## Finding a target density for BaSrTi2O6 (Amm2) by varying the biaxial strain in the (001) plane

Here we search for the biaxial strain in the (001) plane that gives BaSrTi2O6 (Amm2) a density of 5.127 g/cm³, with a tolerance of 0.020 g/cm³, by running PBE calculations in VASP 6.6.1. Runs are available at 0, +1.5, +3 and +4.5 % and at no other settings.

To begin, we try 0 %. The result is 5.362 g/cm³. A value that is too high can be corrected with some basic physics: stretching a crystal usually lowers its density. So we move to +3 %. This gives 5.123 g/cm³.

That is within the tolerance, and no further runs are needed. Exactly 5.127 g/cm³ would come at roughly +2.95 %, as interpolation between the runs shows.